Calculations with LDA+SOC in the unnamed code search 8 crystals of three elements for a band gap of 0.8 eV, within 0.1 eV. One candidate is calculated at a time.

The table lists the candidates with their known mean atomic mass.

```
candidate	mean atomic mass (u)
RbZnF3 (cubic perovskite)	42
CsPbCl3 (cubic perovskite)	89
BaSnO3 (cubic perovskite)	61
TlCdF3 (cubic perovskite)	75
CsPbBr3 (cubic perovskite)	116
CsPbI3 (cubic perovskite)	144
BaZrO3 (cubic perovskite)	55
LiInTe2 (chalcopyrite)	94
```

Earlier results for crystals of three elements show that those with a higher mean atomic mass mostly have a smaller band gap. This trend guided the choice of candidates.

CsPbBr3 is calculated first. Its band gap comes out as 0.2 eV. This falls short of the target. CsPbCl3 is chosen next, since its mean atomic mass of 89 u is lower. The result is 0.5 eV. The last two results define a straight line. It reaches the target near a mean atomic mass of 62 u. BaSnO3, with 61 u, is closest. It yields 0.8 eV. The crystal meets the condition. The search took three runs.